I am searching for the strain along [001] under uniaxial stress that brings the transverse strain of NiGe (Pnma) to 0.6 %, within 0.1 %. Each run is an r2SCAN calculation in the unnamed plane-wave code. The settings open to me are -2, -1, +1 and +2 %, and nothing else.

I started at +1 % and got -0.3 %.

The current value is too low, and a crystal that is stretched in one direction usually shrinks across it. That points me to -2 %, which came out at 0.6 %. This is within tolerance, so the search ends after two runs.